The pressure is sought at which the width of the top valence band of YN (rock salt) reaches 2.39 eV, within 0.02 eV. This is answered by calculations with r2SCAN in the unnamed plane-wave code. Calculations can be carried out at -2, -1, 0, 0.3, 0.7, 1.5, 3, 5, 7.5, 10, 15, 30 and 50 GPa, and at no other settings.

The first run is made at 0 GPa. It gives 2.28 eV. This result is too low. To find the direction, a second run is needed. At 5 GPa, it gives 2.36 eV.

The target is placed at about 6.88 GPa by a straight line through the last two runs. The run at 7.5 GPa, the nearest setting, gives 2.40 eV. With this, the tolerance is met after three runs. No further runs are made.